Among 8 crystals of space group P4/mmm, we are looking for a Young's modulus of 43 GPa, within 7 GPa, calculating one candidate after another with r2SCAN+rVV10 in VASP 6.6.1.

From previous calculations we know the mean nearest-neighbour distance for every candidate. Here they are:

\begin{tabular}{lr}
\hline
candidate & mean nearest-neighbour distance (Å) \\
\hline
YScN2 & 2.353 \\
BaScO2F & 2.250 \\
MgSnTe2 & 3.073 \\
HgPbTe2 & 3.145 \\
BaPbBi2 & 3.591 \\
HgCdTe2 & 3.027 \\
BaGaO2F & 2.147 \\
MgSnSe2 & 2.879 \\
\hline
\end{tabular}

Earlier results for crystals of space group P4/mmm show that those with a larger mean nearest-neighbour distance mostly have a lower Young's modulus. We use this to guide the choice. The search opens with BaScO2F. Its Young's modulus is 205 GPa. That is too high, so we moved to a crystal with a larger mean nearest-neighbour distance: MgSnTe2, at 3.073 Å. It gives 75 GPa. From the last two points, a straight line suggests a mean nearest-neighbour distance of about 3.276 Å. We picked HgPbTe2, the closest remaining candidate at 3.145 Å, and got 46 GPa. That matches the target of 43 GPa, so this crystal is our answer and the search is done.